The task is to find the strain along [0001] under uniaxial stress that brings the minimum direct gap of Mg2ZnO3 (P-3m1) to 3.045 eV, within 0.010 eV. Each run is a calculation with PBE in VASP. Runs are possible at -1, 0, +1 and +2 %, and at no other setting.

The first setting is 0 %. It gives 2.982 eV. This is too low. One run does not show which way to go. A second run is therefore made at -1 %. It gives 3.047 eV. With 3.047 eV at -1 %, the target is met. The search is finished after two runs.